Which of 12 crystals of three elements has a minimum direct gap of 4.36 eV, within 0.20 eV? Candidates are calculated one at a time with GLLB-SC in GPAW. Before these calculations, all crystal structures had been relaxed with PBEsol.

For guidance, the table gives the known mean atomic mass of every candidate.

| candidate | structure | mean atomic mass (u) |
|---|---|---|
| WSnO5 | Pmc2_1 | 55 |
| HgZnTe2 | R3m | 130 |
| CdPbSe2 | P3m1 | 119 |
| BaCO3 | Pnma | 39 |
| Al2B3N5 | C2 | 16 |
| MgSiAs2 | Pna2_1 | 51 |
| B6PN5 | R3 | 14 |
| MgZnS2 | R3m | 38 |
| HfSi2N4 | R3m | 42 |
| NaNbSe2 | P6_3/mmc | 68 |
| GaAl3N4 | Cm | 26 |
| TiGe2O6 | C2 | 32 |

Previous data on crystals of three elements link a higher mean atomic mass to a smaller minimum direct gap in most cases, and that steers which candidate comes next.

MgSiAs2 is calculated first and gives 2.70 eV.

Below target, so the next pick is GaAl3N4, whose mean atomic mass, 26 u, is lower. Result: 5.44 eV.

A linear estimate from the last two results places the target near a mean atomic mass of 36 u. The closest remaining candidate is MgZnS2 (38 u), which gives 4.25 eV.

Found it. This crystal meets the tolerance after three runs.